Searching films that contain titanium for a target electron affinity

Here the task is to find, among 8 films that contain titanium, a crystal with an electron affinity of 3.61 eV, within 0.06 eV. The electron affinity is calculated in GPAW 26.7.0 with RPBE, candidate by candidate. Relaxation of the crystal structures had been done with PBEsol before the present calculations. Earlier calculations give the band gap of each candidate, as listed below.

<table>
<tr><th>candidate</th><th>crystal structure</th><th>film</th><th>band gap (eV)</th></tr>
<tr><td>TiO2(001)</td><td>–</td><td>9 Å, O at the surface</td><td>2.558</td></tr>
<tr><td>HfTiO4(010)</td><td>P2_12_12</td><td>5.1 Å</td><td>2.962</td></tr>
<tr><td>TiSiC2(11-20)</td><td>P3m1</td><td>4.9 Å</td><td>0.461</td></tr>
<tr><td>Ti2SO3(001)</td><td>–</td><td>9 Å, S at the surface</td><td>1.938</td></tr>
<tr><td>Ti2SeO3(001)</td><td>–</td><td>9 Å, Se at the surface</td><td>1.600</td></tr>
<tr><td>TiGeO4(010)</td><td>Cmmm</td><td>12.9 Å</td><td>1.446</td></tr>
<tr><td>Sr2ZrTiO6(100)</td><td>I4/m</td><td>11.2 Å</td><td>2.969</td></tr>
<tr><td>TiSiO4(001)</td><td>P2_1</td><td>4.8 Å</td><td>0.871</td></tr>
</table>

Previous results for films that contain titanium show band gap and electron affinity mostly moving in opposite directions, those with a larger band gap having a smaller electron affinity. This guides the selection. The search starts with Sr2ZrTiO6(100), which gives 3.06 eV. The value falls short of the target, so the search moves to a smaller band gap, taking TiO2(001) (2.558 eV). Its result is 3.85 eV. A linear estimate from the last two results places the target near a band gap of 2.683 eV. The closest remaining candidate is HfTiO4(010), at 2.962 eV, which yields 3.64 eV. The value matches 3.61 eV within the tolerance, so this is the crystal sought.